### Finding the strain along [0001] under uniaxial stress that gives CdHgAsBr (R3m) a chosen density

We want the density of CdHgAsBr (R3m) to come to 6.440 g/cm³, give or take 0.007 g/cm³, by changing the strain along [0001] under uniaxial stress. Each run is a calculation with PBEsol in Quantum ESPRESSO 7.5. Only the following settings are available for runs: -3.6, -2.4, -1.2 and 0 %.

At 0 %, the starting point, the result is 6.299 g/cm³. The value so far is too low. Since stretching a crystal usually lowers its density, the next setting should be −1.2 %. The run at −1.2 % gives 6.342 g/cm³.

A straight line through the last two runs reaches the target at about −3.9 %. The nearest available setting is −3.6 %, which gives 6.437 g/cm³. This result is close enough to the target of 6.440 g/cm³, and we stop here after three runs.